### Minimum direct gap of CuI (zinc blende) as a function of pressure

For CuI (zinc blende), the pressure is sought that gives a minimum direct gap of 1.086 eV, with a tolerance of 0.020 eV. All runs use WC in FLEUR. Before these calculations, all structures were relaxed with PBE. No setting other than 0, 2, 4 and 8 GPa can be used in the runs.

An initial run at 0 GPa returns 0.965 eV. Since the result at the extreme setting was already too low, the search continues on the one remaining side with 4 GPa, which gives 1.183 eV. On a linear estimate the target lies at about 2.2 GPa. Of the settings available, 2 GPa is nearest. It gives 1.081 eV. This meets the target of 1.086 eV within the tolerance, and the search stops here.